Among 8 sheets that contain iron, we searched for one with a maximum atomic spin moment of 3.597 μB, within 0.080 μB, calculating the maximum atomic spin moment with PBE in the unnamed plane-wave code for one candidate at a time.

Prior calculations supplied the mean nearest-neighbour distance for the candidates, which is tabulated as follows.

```
candidate,mean nearest-neighbour distance (Å)
Cr2InFeI4O4,2.280
Fe2AsPTe6,2.509
Cr2InFeO4F4,2.009
FeCl2,2.471
Cr2InFeCl4O4,2.152
CdFeBr4,2.677
FeBr2,2.623
FeSbSe4,2.502
```

Earlier results for sheets that contain iron showed that those with a larger mean nearest-neighbour distance mostly had a smaller maximum atomic spin moment. This trend guided the choice of candidates.

First, 3.741 μB was obtained for Cr2InFeO4F4.

This result was too high, so a crystal with a larger mean nearest-neighbour distance was taken next: Cr2InFeCl4O4, with 2.152 Å, gave 3.667 μB.

This crystal was therefore identified as the one sought, and the search ended after two runs.